**Choosing biaxial strain in its plane to set the electron affinity of GeSnSe4 (single layer)**

Using LDA in GPAW 26.7.0, I look for the biaxial strain in its plane at which GeSnSe4 (single layer) reaches an electron affinity of 6.041 eV, within 0.008 eV. The crystal structures were relaxed beforehand with PBE. The settings I can compute are limited to 0, +0.8, +1.6 and +3.2 %.

My first run is at 0 %. It gives 5.868 eV.

My first run used the setting at one end of the range, and its result came out too low. That leaves only settings on one side, so I ran +1.6 % next, which gives 5.947 eV.

A straight line through the last two runs reaches the target at about +3.50 %. The nearest available setting is +3.2 %, which gives 6.036 eV.

This meets the target within the tolerance, which ends the search after three runs.